Finding the strain along [110] under uniaxial stress that gives NaLaHfSnO6 (I-4) a set minimum direct gap

For NaLaHfSnO6 (I-4), we search for the strain along [110] under uniaxial stress that brings the minimum direct gap to 3.999 eV. A result within 0.007 eV counts as a match. The method is PBEsol, and the program is CP2K 2026.2. The structures used here come from an earlier relaxation with r2SCAN. The runs are limited to -1.6, -0.8, 0, +0.8 and +1.6 %.

The first run is at 0 %. It gives 3.973 eV. That is too low. To find out which way to go, we make a second run at +0.8 %. The result is 3.923 eV.

The direction of the last step was wrong. A run at -0.8 %, on the other side, gives 3.995 eV. That is close enough to the target of 3.999 eV. The search stops here.